# Search among crystals of space group I-42m by mean nearest-neighbour distance

Calculations with PET-OMat-S in UPET are made, candidate by candidate, to find which of 10 crystals of space group I-42m reaches a mean nearest-neighbour distance of 1.9602 Å within 0.0300 Å.

Known values of mean atomic mass for all candidates are given in the following table.

```
candidate   mean atomic mass (u)
MnCu2SnTe4                101.39
Al2GaPN4                   26.34
ZnCu2SiTe4                 91.37
Mg2InCuS4                  44.40
MgGePb2N4                  70.92
Li2FeSiO4                  20.23
GeSn3O8                    46.40
BeAl2SiN4                  18.39
Ga3InSb4                  101.38
ZnGa2GeN4                  41.69
```

The choice is guided by earlier results for crystals of space group I-42m, in which a higher mean atomic mass mostly came with a larger mean nearest-neighbour distance. A value of 2.0552 Å is calculated for the first candidate, MgGePb2N4. A lower mean atomic mass is sought because the last value is too high. The candidate GeSn3O8 (46.40 u) is taken and gives 1.9542 Å. This crystal is therefore the one sought, and the search ends after two runs.